Among 10 crystals that contain selenium, we look for one with a density of 13.01 g/cm³, within 0.20 g/cm³. The density is calculated for one candidate at a time with PBE in VASP 6.6.1. The following table shows the mean atomic mass of each candidate, a property available before the search begins.

```
candidate  structure  mean atomic mass (u)
Cd2Se3          R-3m                 92.35
ZnSe3           Pmmn                 75.57
NbSnSe4        P-3m1                 87.92
InSe           P-6m2                 96.90
Si2Sb2Se       P-3m1                 75.73
NaTaSe2       P4/mmm                 90.47
AsSe4          Im-3m                 78.16
W2Se          P4/nmm                148.88
PdPtSe2        P-6m2                114.86
CsBe2Se4      P6/mmm                 66.69
```

Earlier results for crystals that contain selenium show that those with a higher mean atomic mass mostly have a higher density as well. This trend guides the choice among the candidates.

The calculation for PdPtSe2, the first candidate, gives 8.81 g/cm³.

The last result lies below the target, which calls for a higher mean atomic mass. The candidate W2Se, at 148.88 u, yields 13.11 g/cm³.

The calculation for W2Se gives 13.11 g/cm³, close enough to 13.01 g/cm³, and the search ends after two runs.